### Crystals that contain oxygen screened for a given density

The question was which of 12 crystals that contain oxygen would give a density of 6.71 g/cm³, with a tolerance of 0.20 g/cm³. Candidates were calculated one after the other with revTPSS in VASP 6.6.1. For all candidates, the mean atomic mass was available in advance, as listed in the following table.

\begin{tabular}{lrr}
\hline
candidate & structure & mean atomic mass (u) \\
\hline
YTaO4 & P-4m2 & 55.6 \\
Al3InO6 & R3 & 29.2 \\
TiPbSO2 & Amm2 & 63.8 \\
SrZrO3 & cubic perovskite & 45.4 \\
Hf2SiGeO8 & I-4m2 & 48.8 \\
RbLiSO & P3m1 & 35.1 \\
Hf2SiSnO8 & I-4m2 & 52.6 \\
ZrGe2SnO6 & R3m & 45.1 \\
Sr2NbBiO6 & I4/m & 57.3 \\
ZrWMoO8 & Cm & 45.4 \\
TiO2 & P6\_222 & 26.6 \\
Hf2GeSnO8 & Immm & 56.4 \\
\hline
\end{tabular}

Among crystals that contain oxygen, earlier results indicated that the density was mostly higher where the mean atomic mass was higher. The search was guided by this.

First, Sr2NbBiO6 was calculated, giving a density of 6.33 g/cm³. Since the value was too low, the next candidate had a higher mean atomic mass. This was TiPbSO2, with a mean atomic mass of 63.8 u, and it gave 6.81 g/cm³. That result matched 6.71 g/cm³ within the tolerance, so the search stopped after two runs.